### Searching crystals of two elements for a target effective hole mass

Candidates from a set of 10 crystals of two elements are calculated one at a time with PBEsol in GPAW, until one shows an effective hole mass of 1.3 mₑ within 0.1 mₑ.

The table below lists the minimum direct gap of each candidate from earlier calculations.

| candidate | structure | minimum direct gap (eV) |
|---|---|---|
| AlP | zinc blende | 3.125 |
| LiCl | wurtzite | 5.776 |
| Si5Ge | Pmma | 0.569 |
| ZrO2 | Pca2_1 | 3.948 |
| LiH | rock salt | 2.728 |
| BaCl2 | Pnma | 4.860 |
| Te8O | C2 | 0.624 |
| BaTe | rock salt | 1.789 |
| Sc2O3 | P-3m1 | 3.882 |
| SrSe | rock salt | 2.663 |

We rely on earlier results for crystals of two elements, in which a larger minimum direct gap mostly accompanies a larger effective hole mass, to select among the candidates.

1. For LiH, the first candidate, we obtain an effective hole mass of 0.4 mₑ.
2. This is too low, so we turn to a crystal with a larger minimum direct gap: LiCl, with 5.776 eV, gives 1.3 mₑ.

This crystal is the one sought, and the search ends.